The question is which of 12 crystals that contain tantalum has a density of 13.1 g/cm³, within 0.2 g/cm³. We calculate the density with PET-MAD-S 1.6 in UPET, one candidate at a time. Here's the mean atomic mass of each candidate, known before we start.

```json
[
  {"candidate": "TaWC2 (Pmm2)", "mean atomic mass (u)": 97.2},
  {"candidate": "TiTaAl6 (Cmmm)", "mean atomic mass (u)": 48.8},
  {"candidate": "Hf2TaCN2 (Pm)", "mean atomic mass (u)": 96.3},
  {"candidate": "ZrTaC2 (R-3m)", "mean atomic mass (u)": 74.0},
  {"candidate": "TaCo6W (P-6m2)", "mean atomic mass (u)": 89.8},
  {"candidate": "TaNb3B4 (Pm-3m)", "mean atomic mass (u)": 62.9},
  {"candidate": "HfTaC2 (P4/mmm)", "mean atomic mass (u)": 95.9},
  {"candidate": "ZrTa2 (I4/mmm)", "mean atomic mass (u)": 151.0},
  {"candidate": "TaNbAs2P2 (Cm)", "mean atomic mass (u)": 80.9},
  {"candidate": "Ta3B4 (Immm)", "mean atomic mass (u)": 83.7},
  {"candidate": "HfTaSi2 (Pmmm)", "mean atomic mass (u)": 103.9},
  {"candidate": "ZrTa6C7 (C2/m)", "mean atomic mass (u)": 90.1}
]
```

For crystals that contain tantalum, the mean atomic mass and the density have mostly risen together in earlier results: a higher mean atomic mass, a higher density. That tells us where to look next. So we try ZrTaC2 first, and the density is 10.2 g/cm³. We're under the target, so the next candidate should have a higher mean atomic mass. TaWC2 has 97.2 u, and it comes out at 14.6 g/cm³. Fitting a straight line through the last two results gives a mean atomic mass near 89.3 u. We pick TaCo6W, at 89.8 u, the nearest one left, and get 13.1 g/cm³. Since the result is within the tolerance of the target value, this is the crystal we wanted.